Sought: the pressure that brings the mean nearest-neighbour distance of Ba2SrO3 (Cmcm) to 2.5941 Å, within 0.0030 Å. Each run uses rigid-ion Morse in LAMMPS. Only the settings 0, 1.5, 3, 4.5 and 6 GPa are available for calculation, and no values in between can be run.

The search begins at 0 GPa, with a result of 2.6638 Å. It is known that pressure usually brings the atoms closer together. Because the current value is too high, the next run used 3 GPa and obtained 2.6262 Å. By a straight line through the last two runs, the target lies at about 5.6 GPa. Taking the nearest setting, 6 GPa, the result is 2.5943 Å. Since the result is within the tolerance, the search ends.